Task: find, among 11 crystals that contain germanium, a crystal whose volume per atom is 23.1 Å³ (tolerance 0.4 Å³). Method: PBE, program: unnamed code, one candidate per run. The candidates, with their known mean atomic mass:

| candidate | structure | mean atomic mass (u) |
|---|---|---|
| YTiGeAs3 | Cmmm | 72 |
| Ge2N | P6/mmm | 53 |
| RhGe | rock salt | 88 |
| Si3Ge | Cmmm | 39 |
| Cd2Ge | P4/nmm | 99 |
| Ge2Sb2S | P4/mmm | 84 |
| Be4PtGe3 | P-43m | 56 |
| GeSn2 | I4/mmm | 103 |
| Ge3SnSe4 | P4/mmm | 82 |
| RuSiGe3 | P4/mmm | 69 |
| RhGe2 | P6/mmm | 83 |

Earlier results for crystals that contain germanium show that those with a higher mean atomic mass mostly have a larger volume per atom. This guides the choice of the next candidate. For GeSn2, the first candidate, the calculated volume per atom is 24.9 Å³. The value is above the target. The next candidate, RhGe, has a lower mean atomic mass of 88 u and yields 16.2 Å³. Fitting a straight line to the last two results gives a mean atomic mass of roughly 100 u. Of those left, Cd2Ge (99 u) is nearest, and its value is 23.0 Å³. The result is within the tolerance, so this is the crystal that was looked for.